## Biaxial strain in the (001) plane as a control parameter for the mean nearest-neighbour distance of Co2NiCu (Pmm2)

At which biaxial strain in the (001) plane does the mean nearest-neighbour distance of Co2NiCu (Pmm2) reach 2.435 Å, within 0.004 Å? This section answers the question with PBEsol calculations in SIESTA. Calculations are available only at -3.6, -2.4, -1.2 and 0 %.

A first calculation at 0 % yields 2.449 Å. It is known that stretching a crystal usually moves its atoms apart. Given a result that is too high, the search continued with -2.4 %, which gave 2.406 Å. From a linear estimate through the last two points, the target lies at about -0.8 %. The next run therefore uses -1.2 % and gives 2.435 Å. With this result inside the tolerance, the search is complete.

The following table summarises every run discussed above, listed in the order of execution.

| strain (%) | mean nearest-neighbour distance (Å) |
|---|---|
| 0 | 2.449 |
| -2.4 | 2.406 |
| -1.2 | 2.435 |